### Identifying a crystal with the required density from among crystals of space group P6_3/mmc that contain arsenic

The task is to find which of 13 crystals of space group P6_3/mmc that contain arsenic has a density of 8.272 g/cm³, to within 0.200 g/cm³. The density is calculated for one candidate at a time with MACE-MPA-0 in MACE. The mean atomic mass of each candidate is already known and is listed below.

| candidate | mean atomic mass (u) |
|---|---|
| Sr3BAsO3 | 49.57 |
| HfAs | 126.71 |
| Nb2AsC | 68.19 |
| Na3As | 35.97 |
| SrAuAs | 119.84 |
| BaAgAs | 106.71 |
| LaAs | 106.92 |
| SrPdAs | 89.65 |
| CaAuAs | 103.99 |
| Nb2BAs | 67.89 |
| SrPtAs | 119.21 |
| Li3As | 23.94 |
| CsAsO2 | 59.96 |

Past results for crystals of space group P6_3/mmc that contain arsenic suggest that a higher mean atomic mass mostly means a higher density, and this is used to guide the search.

First candidate: BaAgAs, giving a density of 6.265 g/cm³. The value falls short of the target. We therefore moved to HfAs, whose mean atomic mass is higher at 126.71 u, and obtained 10.534 g/cm³. The last two results, joined by a straight line, point to a mean atomic mass of about 116.11 u. SrPtAs, with 119.21 u, is the closest remaining candidate and gives 8.255 g/cm³. That identifies the crystal sought. The search is complete after three runs.